Which of 11 crystals that contain tin has a maximum zone-centre phonon frequency without LO shift of 858.81 cm⁻¹, within 30.00 cm⁻¹? We calculate the maximum zone-centre phonon frequency without LO shift for one candidate at a time, using r2SCAN in the unnamed code. We start from values found in earlier calculations. The following table gives the mean nearest-neighbour distance for each candidate.

| candidate | structure | mean nearest-neighbour distance (Å) |
|---|---|---|
| SnP3 | R-3m | 2.34 |
| ZrSn2Pb3O9 | Pmm2 | 2.13 |
| SnC7 | P-43m | 1.71 |
| CoSn2 | I4/mcm | 2.71 |
| Cu2ZnSnSe4 | I-42m | 2.44 |
| SnBi | I-4m2 | 3.18 |
| GeSn | zinc blende | 2.65 |
| Si7Sn5 | P3m1 | 2.52 |
| InCuAuSn | P3m1 | 2.68 |
| Cd2SnO4 | Imma | 2.11 |
| CdAg2SnTe4 | I-42m | 2.79 |

Earlier results for crystals that contain tin show that those with a larger mean nearest-neighbour distance mostly have a lower maximum zone-centre phonon frequency without LO shift. We use this to guide the choice.

1. We start the search with CoSn2 and obtain 226.14 cm⁻¹.
2. The result falls short of the target. So we look for a smaller mean nearest-neighbour distance and take Cd2SnO4, with 2.11 Å. Its result is 614.97 cm⁻¹.
3. Following the straight line through the last two results leads to a mean nearest-neighbour distance near 1.73 Å. The best match left is SnC7, at 1.71 Å. Its value is 1194.77 cm⁻¹.

Let us take stock. The results so far, combined with the rule that guided our choices, say that the crystal we seek should have a mean nearest-neighbour distance between 1.71 Å and 2.11 Å. Checking the list of untried candidates, we find none in this range. The search therefore ends without a find. For comparison, the closest value seen across three runs was 614.97 cm⁻¹, for Cd2SnO4.